To find the biaxial strain in its plane that brings the mean nearest-neighbour distance of ZrSnSe4 (single layer) to 2.7307 Å (tolerance 0.0010 Å), we ran a series of PBE calculations in VASP. Only the settings -1.5, -0.75, 0, +0.75 and +1.5 % are accessible in the present set of runs.

The first run, at 0 %, gives 2.7186 Å. At this stage the result was too low. It is known that stretching a crystal usually moves its atoms apart, so +0.75 % was chosen next, giving 2.7245 Å.

The linear estimate from the last two runs is about +1.54 %. Choosing the nearest setting, +1.5 %, gives 2.7305 Å. Since this result is within the tolerance, no further runs were needed. In total, the search took three runs.